We look for the strain along [001] under uniaxial stress at which the minimum direct gap of MgSe (rock salt) reaches 2.13 eV, within 0.01 eV, using LDA (VWN) in FLEUR. All crystal structures used here come from an earlier relaxation with r2SCAN. We can run at 0, +1.2, +2.4 and +3.6 % only.

First, at 0 %: 2.31 eV. Starting from an extreme setting left just one direction open once the first value proved too high. Next in line is +2.4 %, which yields 2.13 eV. Since this falls within the tolerance, no further run is needed.